We vary the biaxial strain in the (001) plane for MgZn3Te4 (Amm2). The goal is a minimum direct gap of 2.385 eV, within 0.001 eV. The calculations use mBJ in VASP. The atomic positions and cells had already been relaxed with r2SCAN. Only a fixed set of settings is available. These are -0.75, 0, +0.75 and +1.5 %.

At +0.75 %, the first run gives 2.341 eV. The value is too low. To find the direction, we try -0.75 %. This gives 2.388 eV. The runs at -0.75 % and +0.75 % bracket the target. We try 0 %, which lies between them. The result is 2.385 eV. The value lies within the tolerance. We stop after three runs.